At which pressure does the lattice parameter a of CuBiH4 (Cmmm) reach 6.0440 Å, within 0.0200 Å? We answer this with optB88-vdW calculations in SIESTA 5.4.2. The choice is limited to 0, 2, 4 and 8 GPa, the only settings at which runs can be made.

We start at 0 GPa and get 6.3851 Å. The current value is too high. Since pressure usually shortens the lattice parameters, we choose 4 GPa, and the result is 6.2051 Å. A linear estimate from the last two runs points to about 7.6 GPa, so we run at 8 GPa, the closest setting, and get 6.0511 Å. This meets the target of 6.0440 Å: 8 GPa gives 6.0511 Å, and the search ends after three runs.